Pressure and the volume per atom of Ta (bcc)

For Ta (bcc), the question is which pressure gives a volume per atom of 18.34 Å³ within 0.08 Å³. Each run is a spline MEAM calculation in LAMMPS 22 Jul 2025. The entries for this crystal cover 0, 5, 10 and 20 GPa and no other settings.

Starting at 10 GPa, the run gives 17.49 Å³.

The current result is too low, and pressure lowers the volume per atom. The search therefore moves to 0 GPa. This gives 18.35 Å³.

This is within the tolerance of the target, and the search ends after two runs.

The runs, interpolated, place exactly 18.34 Å³ near 0.12 GPa.